I had 10 crystals that contain strontium and wanted one with a Young's modulus of 76 GPa, give or take 8 GPa. Using PBEsol in the unnamed plane-wave code, I calculated the Young's modulus for one candidate after another. The table below lists the formation energy for every candidate, taken from earlier calculations.

| candidate | structure | formation energy (eV/atom) |
|---|---|---|
| SrCaSb | I4/mmm | -0.96 |
| Sr3PbO4 | Pm-3m | -2.38 |
| Sr3TaAl3Si2O14 | P321 | -3.11 |
| SrMnWO6 | P312 | -2.36 |
| SrSnS2 | P2_1/c | -1.36 |
| Ba2SrPbI2Cl2F4 | Pm | -2.79 |
| BaSrHf2O6 | P4/mmm | -3.40 |
| SrCaTa2O6 | P4/mmm | -2.90 |
| SrTaNO2 | Pmc2_1 | -2.50 |
| SrNiCl6 | R-3m | -1.20 |

For crystals that contain strontium, earlier results show a clear tendency: a higher formation energy mostly comes with a lower Young's modulus. I let this guide the choice.

I started with SrNiCl6, which gives 24 GPa. The value is too low, so the next candidate has a lower formation energy: SrSnS2, at -1.36 eV/atom, giving 49 GPa. That is too low, so next comes a crystal with a lower formation energy: SrMnWO6, with -2.36 eV/atom. It gives 123 GPa. So the trail goes cold. The rule behind my search, read together with the values already in hand, points to a formation energy somewhere from -2.36 eV/atom to -1.36 eV/atom. None of the untried crystals has one there. Of everything I computed, SrSnS2 came nearest, with 49 GPa.